Using PBEsol in VASP, we look for the share of Ni replaced by Rh that brings the linear thermal expansion coefficient at 300 K of AlNi (CsCl type) to 9.7 ×10⁻⁶/K, within 0.2 ×10⁻⁶/K. You may choose only among 0, 25, 75 and 100 %, since no other settings can be run.

As a starting point, we take 0 %. The result is 11.8 ×10⁻⁶/K.

The first run was made at an extreme setting, and the result was above the target. This leaves settings on one side only. We therefore try 25 % next and obtain 11.3 ×10⁻⁶/K.

The value moved toward the target, though not far enough. So we continue to 75 %, which gives 9.6 ×10⁻⁶/K.

This meets the tolerance, and the search finishes.